The minimum direct gap of crystals of three elements and the search for a set value

Among 10 crystals of three elements, we look for a minimum direct gap of 4.00 eV. A deviation of up to 0.20 eV is accepted. Candidates are calculated one by one with HSEsol, using the unnamed code.

Here is the volume per atom for each candidate, taken from earlier calculations.

\begin{tabular}{lr}
\hline
candidate & volume per atom (Å³) \\
\hline
LaLuSe3 (Pnma) & 26.7 \\
SrNiF6 (R-3m) & 11.8 \\
MgCdS2 (P4/mmm) & 18.6 \\
ZrSiO4 (I4\_1/amd) & 10.7 \\
InAgO2 (R-3m) & 14.3 \\
LaLuO3 (Pnma) & 14.3 \\
HfTiO4 (P2\_12\_12\_1) & 11.6 \\
TiSnO4 (P2\_12\_12\_1) & 11.4 \\
SrNiCl6 (R-3m) & 24.2 \\
AlCuO2 (P6\_3/mmc) & 9.7 \\
\hline
\end{tabular}

In crystals of three elements, volume per atom and minimum direct gap mostly move in opposite directions: a larger volume per atom goes with a smaller minimum direct gap. Earlier results show this, and we use it here. First candidate: HfTiO4. Result: 4.23 eV. Above the target. Next candidate: SrNiF6, with a larger volume per atom of 11.8 Å³. Result: 4.12 eV. So the search ends with this crystal, close enough to 4.00 eV.